### Selecting by work function among films with (010) faces

My question here is which of 12 films with (010) faces reaches a work function of 3.89 eV, with a tolerance of 0.03 eV. I answered it by calculating candidates one after another with PBEsol in VASP.

For each candidate I already have the mean nearest-neighbour distance from previous calculations, which the following table lists.

<table>
<tr><th>candidate</th><th>crystal structure</th><th>film</th><th>mean nearest-neighbour distance (Å)</th></tr>
<tr><td>MnCoP(010)</td><td>Pnma</td><td>3.4 Å</td><td>2.248</td></tr>
<tr><td>Ta2Si3Ge(010)</td><td>Amm2</td><td>4.6 Å</td><td>2.557</td></tr>
<tr><td>CdAuSn8(010)</td><td>C222</td><td>11.8 Å</td><td>2.845</td></tr>
<tr><td>In2AuSn2(010)</td><td>Fmm2</td><td>9.7 Å</td><td>2.991</td></tr>
<tr><td>VW2CN2(010)</td><td>Amm2</td><td>7.1 Å</td><td>2.066</td></tr>
<tr><td>Ca2ZnAg(010)</td><td>Amm2</td><td>4.0 Å</td><td>2.819</td></tr>
<tr><td>Zn4Ni3Ag(010)</td><td>Cmmm</td><td>12.0 Å</td><td>2.476</td></tr>
<tr><td>PtIrSi2(010)</td><td>Pmc2_1</td><td>18.1 Å</td><td>2.390</td></tr>
<tr><td>CuAg2Sb(010)</td><td>Pmn2_1</td><td>10.3 Å</td><td>2.738</td></tr>
<tr><td>Li2RuSb2(010)</td><td>Cmcm</td><td>7.0 Å</td><td>2.719</td></tr>
<tr><td>In2Pd(010)</td><td>I4/mmm</td><td>3.7 Å</td><td>2.733</td></tr>
<tr><td>CoCu3Ag(010)</td><td>Imm2</td><td>5.4 Å</td><td>2.500</td></tr>
</table>

Among films with (010) faces, a larger mean nearest-neighbour distance has mostly gone together with a smaller work function in earlier results, and I let this guide my choice.

A first calculation, for PtIrSi2(010), gives 4.77 eV.

Since the value exceeds the target, the next candidate should have a larger mean nearest-neighbour distance. I chose Ca2ZnAg(010) (2.819 Å) and obtained 2.86 eV.

A linear estimate from the last two results places the target near a mean nearest-neighbour distance of 2.588 Å. The closest remaining candidate is Ta2Si3Ge(010) (2.557 Å), which gives 4.44 eV.

The straight line through the previous two points meets the target at a mean nearest-neighbour distance near 2.648 Å. I chose Li2RuSb2(010), at 2.719 Å, as the nearest remaining candidate and found 3.89 eV.

I thus arrive at Li2RuSb2(010), whose value of 3.89 eV meets the target of 3.89 eV.